Finding the thickness of a hydrogen-capped film with (110) faces that gives Si (diamond) a set ionisation energy

At which thickness of a hydrogen-capped film with (110) faces would the ionisation energy of Si (diamond) come to 5.10 eV, within 0.01 eV? We answered this with HSE06 runs in Quantum ESPRESSO. The geometries used here came from an earlier relaxation with PBEsol. Runs were possible only at 5.8, 7.7, 9.6 and 11.5 Å.

At 5.8 Å, the first result was 5.30 eV. Because the first run, at an extreme setting, already gave a value that was too high, the search could only move in one direction. 9.6 Å came next and gave 5.12 eV. The change was in the right direction but too small, so we went on to 11.5 Å, which gave 5.10 eV. This met the target of 5.10 eV within the tolerance after three runs in total.

The runs described above are summarised below in chronological order.

| thickness (Å) | ionisation energy (eV) |
|---|---|
| 5.8 | 5.30 |
| 9.6 | 5.12 |
| 11.5 | 5.10 |